The mean nearest-neighbour distance of Mg2Si (antifluorite) as a function of pressure

The aim is to find, by calculation with PET-OMAD-S in UPET 0.3.1, the pressure for which the mean nearest-neighbour distance of Mg2Si (antifluorite) equals 2.693 Å within 0.003 Å. Calculations are available at 0, 1.5, 3 and 4.5 GPa and at no other settings.

Starting at 0 GPa gives a value of 2.738 Å. The value so far is too high. Since pressure usually brings the atoms closer together, the next setting is 3 GPa, which gives 2.692 Å. The target of 2.693 Å is thereby met within the tolerance, after two runs in all.